We look for a crystal among 10 crystals of space group Pmma whose mean nearest-neighbour distance is 1.91 Å, within 0.03 Å. The mean nearest-neighbour distance is calculated with PBEsol, using Quantum ESPRESSO, for one candidate after the other.

Before the search begins, the mean atomic mass is known for every candidate. The table lists these values.

```
candidate,mean atomic mass (u)
InAu3S2,128
AgHgTeI,141
InAu3O2,123
TiMoN2,43
SnSiO4,35
RhIrW2,166
ZrGeO4,38
BaSrRu2O6,52
InAu3Se2,144
FeNi2Pt,92
```

The choice of candidate is guided by earlier results for crystals of space group Pmma, in which a higher mean atomic mass mostly came with a larger mean nearest-neighbour distance.

We begin with BaSrRu2O6. Its mean nearest-neighbour distance comes out as 2.10 Å. Too high. The next choice is SnSiO4, with a lower mean atomic mass of 35 u, and it yields 1.71 Å. Drawing a straight line through the previous two points, the target should be near a mean atomic mass of 44 u. The nearest remaining candidate is TiMoN2, at 43 u, which gives 2.14 Å. The linear estimate from the last two results is a mean atomic mass of about 39 u. The closest remaining candidate is ZrGeO4, with 38 u, and it yields 1.93 Å. This crystal is the one we were looking for, so the search ends after four runs.